# Which of the crystals that contain tungsten has the density we need

Among 12 crystals that contain tungsten, the aim was to find one whose density is 4.9 g/cm³, give or take 0.4 g/cm³. Each candidate was calculated in turn with r2SCAN, using the unnamed plane-wave code. For guidance, the table below gives the known mean atomic mass of each candidate.

| candidate | mean atomic mass (u) |
|---|---|
| Ta3WSi8 (C2) | 79.3 |
| WMoGe (P3m1) | 117.5 |
| Hf3W3Mo2N8 (Pm) | 86.9 |
| TaWMoP3 (R3) | 92.3 |
| TaNbW2 (P4/mmm) | 160.4 |
| V2FeW (Heusler) | 85.4 |
| Mg2CdWSe6 (Imm2) | 81.9 |
| WMoSn2O10 (Pm) | 48.4 |
| Ta3W (P4/mmm) | 181.7 |
| TaCu2W (Heusler) | 123.0 |
| TaW2N3 (P-62m) | 98.4 |
| Ta3W2C5 (Immm) | 97.1 |

Within crystals that contain tungsten, earlier results point to a higher density for those with a higher mean atomic mass in most cases, so I used that as a guide. First up was WMoGe, at 12.5 g/cm³. Being above the target, this pointed towards a lower mean atomic mass, so I took WMoSn2O10 next, with a mean atomic mass of 48.4 u, and got 5.1 g/cm³. So this is the crystal in question, and the search ended after two runs.